The biaxial strain in the (001) plane at which the strain normal to the plane of Al3CoCu (I4mm) reaches -1.416 %, within 0.300 %, is sought. It is determined by calculations with PBEsol in VASP. Calculations are available only at the settings -2, -1, +1 and +2 %.

The first run, at -1 %, gives 1.401 %. A value that is too high has been obtained up to this point. Given that a crystal that is stretched in a plane usually gets thinner across it, the next run is made at +2 %. The result is -3.049 %. On a straight line through the last two results the target lies near +0.9 %. This is approximated by +1 %, which gives -1.382 %. The target of -1.416 % is thus reached within the tolerance, and the search ends here.